Calculations with LDA in the unnamed plane-wave code were used to find the strain along [100] under uniaxial stress giving TiNbN2 (C2/m) a density of 7.179 g/cm³, within 0.005 g/cm³. Runs were possible only at the following settings: -1.6, -0.8, 0, +0.8 and +1.6 %.

At 0 %, the first run gave 7.203 g/cm³. The next setting, +1.6 %, was chosen on the side indicated by the fact that stretching a crystal usually lowers its density, as the value so far was too high. It gave 7.155 g/cm³. The last two runs, joined by a straight line, met the target near +0.80 %. The next run used +0.8 %, as near as was available, and gave 7.180 g/cm³. That met the target of 7.179 g/cm³ within the tolerance, so the search stopped.